Our task is to find the pressure that brings the density of Ta3Si5 (P4/mmm) to 9.968 g/cm³, within 0.050 g/cm³. Each trial is a calculation with PET-OMat-S, run in UPET. The choice is restricted. Runs are possible at 0, 5, 10 and 15 GPa, and not at values in between.

The first run, at 0 GPa, gives 9.296 g/cm³. Here the result is too low. Since pressure raises the density, we can tell where to look rather than guess. The next run uses 10 GPa, and it yields 9.834 g/cm³. The direction was right and the step too short. A run further on, at 15 GPa, gives 10.074 g/cm³. The settings 10 GPa and 15 GPa are neighbours, and the target of 9.968 g/cm³ lies between their results. Neither result is within the tolerance, though. The closest is 15 GPa, with 10.074 g/cm³. A straight line between the two results reaches the target at about 12.8 GPa.